Screening crystals that contain tin for a specified Fermi velocity

The task is to find, among 12 crystals that contain tin, a crystal with a Fermi velocity of 10.33 ×10⁵ m/s within 0.30 ×10⁵ m/s. We use r2SCAN in the unnamed code and treat the candidates one by one. For each candidate, the volume per atom is already known from previous calculations. The table collects these values.

| candidate | structure | volume per atom (Å³) |
|---|---|---|
| InCu2Sn | P-6m2 | 18.44 |
| AuSn2 | fluorite | 25.32 |
| LiScAuSn | F-43m | 18.49 |
| NiCuPdSn | Pmmm | 14.18 |
| TaRu2Sn | Heusler | 15.97 |
| Ti2ZnSn | Pmmm | 17.13 |
| Be3Sn | P-6m2 | 14.28 |
| In3Sn | Cmmm | 26.64 |
| Fe2RuSn | F-43m | 14.28 |
| NiSnC | half-Heusler | 14.07 |
| InAg2Sn | P4/mmm | 21.06 |
| SiSn | NiAs type | 22.50 |

Earlier results for crystals that contain tin show that those with a larger volume per atom mostly have a higher Fermi velocity. This guides the choice of candidates.

We take In3Sn first and obtain a Fermi velocity of 10.69 ×10⁵ m/s. The value lies above the target. We therefore choose AuSn2, with a smaller volume per atom of 25.32 Å³, and obtain 10.21 ×10⁵ m/s. This is the crystal the search looks for, and the search ends after two runs.